Among 12 crystals of four elements, one with a volume per atom of 15.6 Å³ within 0.5 Å³ is sought. Candidates are calculated one after the other with WC using SIESTA 5.4.2. Each candidate is listed below together with its mean atomic mass, which is already known.

```
candidate           mean atomic mass (u)
Zn3HgTe2S2 (P3m1)                   89.5
MgCd2SeS2 (I-4m2)                   65.4
Li4CuAsF3 (P6/mmm)                  24.8
Ba2ZrTiO6 (P4mm)                    51.0
YAl2InO6 (Cm)                       35.4
Ba2ZrSnO6 (Fm-3m)                   58.1
TaNbV2O10 (Amm2)                    38.3
HfTiSiGe (Pmma)                     81.8
TiNbW2Si4 (Pmm2)                    77.6
TiTaRhRu (P4mm)                    108.2
CuAgPdBi (F-43m)                   121.7
Sc4AlGa3N8 (Cm)                     33.0
```

As earlier results for crystals of four elements show, those with a higher mean atomic mass mostly have a larger volume per atom as well, and this relationship informs the order in which candidates are examined.

The calculation for YAl2InO6, taken first, gives 11.3 Å³.

The result is below the target, which points to a crystal with a higher mean atomic mass. For MgCd2SeS2, with a mean atomic mass of 65.4 u, the value obtained is 25.3 Å³.

Drawing a straight line through the two most recent results, the target corresponds to a mean atomic mass of roughly 44.6 u. Among the candidates left, TaNbV2O10, with 38.3 u, lies closest, and its calculation gives 15.4 Å³.

As this value is within the tolerance of the target, the search is concluded, and this crystal is the one sought.